The aim was a lattice parameter a of 3.602 Å for ZrTiSe4 (single layer), within 0.002 Å, by adjusting the share of Se replaced by Te. All runs were PBEsol calculations in GPAW 26.7.0. I should mention that I'm limited to 0, 37.5, 62.5, 87.5 and 100 %, and runs at any other setting aren't possible.

I started at 62.5 %, which gave 3.647 Å. Too high, then, though from one point there's no telling which way to go. I therefore did a second run at 37.5 %, which came out at 3.602 Å. That falls within the tolerance, so no further runs were needed.